For CsF (rock salt), the share of F replaced by H was sought at which the mean nearest-neighbour distance equalled 3.0695 Å to within 0.0080 Å. All runs used PBEsol in VASP. No runs could be made outside the settings 0, 25, 50, 75 and 100 %.

At 0 %, the initial run yielded 2.9785 Å. Since the first run was already at the limit of the range and gave too low a value, the remaining settings all lay in one direction. 50 % was selected next. Result: 3.0307 Å.

The change was in the right direction but too small. A run further on, at 75 %, gave 3.0723 Å. That value lay within the tolerance, and the search was closed. Interpolated between the runs, exactly 3.0695 Å would have been reached at about 73.3 %.